The question addressed here is which strain along [111] under uniaxial stress yields a density of 12.12 g/cm³ for TiW (CsCl type), within 0.01 g/cm³. It is answered by r2SCAN calculations in VASP. Runs can be carried out at -2.4, -1.2, 0, +1.2 and +2.4 % and at no other settings.

A first run at 0 % gives 12.09 g/cm³. It is known that stretching a crystal usually lowers its density. With the value so far too low, -1.2 % was therefore calculated next, giving 12.12 g/cm³. The target value, 12.12 g/cm³, is thus reached within the tolerance, and the search was stopped.